### Selection of a crystal by effective hole mass from crystals that contain silicon

The aim is to find which of 13 crystals that contain silicon has an effective hole mass of 1.371 mₑ, within 0.050 mₑ. The effective hole mass is calculated with r2SCAN+D3(BJ) in the unnamed code, one candidate at a time.

The table lists the minimum direct gap of the candidates, taken from earlier calculations.

| candidate | structure | minimum direct gap (eV) |
|---|---|---|
| SiSbTe3 | R-3 | 0.7 |
| SiGeS4 | I4_1/a | 1.7 |
| ZnAg2SiS4 | Pmn2_1 | 1.9 |
| ZnGa2SiO6 | I4/m | 1.5 |
| ScSiTe3 | P-31m | 1.2 |
| La2MgSiO6 | R-3 | 4.6 |
| SnSiO4 | Cmmm | 3.1 |
| SiGeSn2O8 | P2/m | 2.4 |
| ZrSiC2 | P6_3mc | 1.2 |
| ZnAl2SiO6 | I4/m | 2.7 |
| SiSe2 | CdI2 type | 1.5 |
| Si7SnC8 | P3m1 | 2.9 |
| Zn4SiGe3N8 | P1 | 2.5 |

The choice is guided by earlier results for crystals that contain silicon: where the minimum direct gap is larger, the effective hole mass is mostly larger as well.

The effective hole mass of La2MgSiO6, the first candidate, comes out as 1.784 mₑ.

To lower the result, SnSiO4 is chosen for its smaller minimum direct gap of 3.1 eV. It gives 1.366 mₑ.

The result meets the target of 1.371 mₑ within tolerance, and the search ends with this crystal after two runs.